The question here is at which biaxial strain in the (10-10) plane the density of Rb2IBrO6 (R3m) comes within 0.01 g/cm³ of 4.17 g/cm³. I answered it with r2SCAN calculations in the unnamed plane-wave code. Calculations are possible at 0, +0.5, +1 and +1.5 % only, and at no other setting.

A first calculation at +0.5 % gives 4.23 g/cm³. The current value is too high. From physics, stretching a crystal usually lowers its density. The next setting is therefore +1.5 %, and there the value is 4.17 g/cm³. I accepted this value, since it lies within the tolerance, and made no further runs.